**Search among crystals of space group P3m1 for a crystal with a specified maximum zone-centre phonon frequency without LO shift**

From 15 crystals of space group P3m1, a crystal with a maximum zone-centre phonon frequency without LO shift of 564 cm⁻¹, within 20 cm⁻¹, was sought. Each candidate was calculated individually with PBE in GPAW 26.7.0.

The mean atomic mass was already known for every candidate and is listed below.

| candidate | mean atomic mass (u) |
|---|---|
| BaCd2SeC | 90.63 |
| AlInAsP | 61.92 |
| Hg2SeS | 128.05 |
| LiCuCl2 | 35.35 |
| Al2BiAs | 84.47 |
| ZnBeTeSe | 70.24 |
| TaNbSi | 100.65 |
| MgZnO2 | 30.42 |
| SnPb2TeS2 | 120.80 |
| LaScO3 | 46.37 |
| Al3SbAs2 | 58.76 |
| BaGaGeH | 70.17 |
| Li3LaSeC | 41.79 |
| AlGa2Sb3 | 88.62 |
| Si3C | 24.07 |

Candidates were selected using the trend found earlier for crystals of space group P3m1: a higher mean atomic mass mostly came with a lower maximum zone-centre phonon frequency without LO shift. The first candidate was AlGa2Sb3, for which the maximum zone-centre phonon frequency without LO shift came out as 310 cm⁻¹. The next candidate, LaScO3, was chosen for its lower mean atomic mass of 46.37 u, because the previous value was too low. It gave 569 cm⁻¹. This value agreed with the target of 564 cm⁻¹ within the tolerance, and the crystal was taken as the one sought.